The task: find the pressure at which HfTaMoC3 (P-3m1) has a volume per atom of 10.92 Å³, to within 0.03 Å³. We compute with PBEsol in GPAW 26.7.0. Runs are possible at 0, 5, 10, 15 and 20 GPa, and at no other setting.

We begin with 20 GPa. The result is 10.49 Å³.

We know that pressure lowers the volume per atom. With the current value too low, this points to 15 GPa, which yields 10.62 Å³.

A straight line through the last two runs reaches the target at about 3.5 GPa. The nearest available setting, 5 GPa, gives 10.93 Å³.

This meets the target: at 5 GPa, the value is 10.93 Å³, close enough to 10.92 Å³ after three runs.